### Finding a crystal with a chosen Young's modulus among crystals that contain niobium

Among 15 crystals that contain niobium, one with a Young's modulus of 107.31 GPa is wanted, to within 20.00 GPa. The Young's modulus is obtained for each candidate in turn with PET-OMat-S, using UPET.

Values of the formation energy for all candidates, obtained in earlier calculations, are collected in the table below.

```
candidate,formation energy (eV/atom)
NbSiC2 (P-4m2),0.2040
NbCrMo (Imma),0.0405
NbW (CsCl type),-0.0131
NbCrW2As2 (P4mm),-0.0314
Nb3W (P2/m),-0.0033
Hf2Nb2CrN5 (I4/mmm),-1.1709
TaNb2WMo (Amm2),-0.0811
TaNb3N4 (Pmm2),-1.1626
NbReW2 (P4mm),-0.0837
Nb5WSi4 (P4/mmm),-0.2188
NbCu3Se4 (I-42m),-0.3495
NbRuB (P-62m),-0.4997
HfNb3N4 (C2/c),-1.2525
NbN (WC type),-1.1462
ZrNb3N4 (Pmm2),-1.2382
```

The choice is guided by earlier results for crystals that contain niobium: within that group, those with a higher formation energy mostly show a lower Young's modulus.

1. The search starts with NbReW2, which gives 334.05 GPa.
2. The value is too high. A crystal with a higher formation energy is taken next, NbSiC2 (0.2040 eV/atom), and gives 120.69 GPa.

This is the crystal sought, as its value is close enough to 107.31 GPa.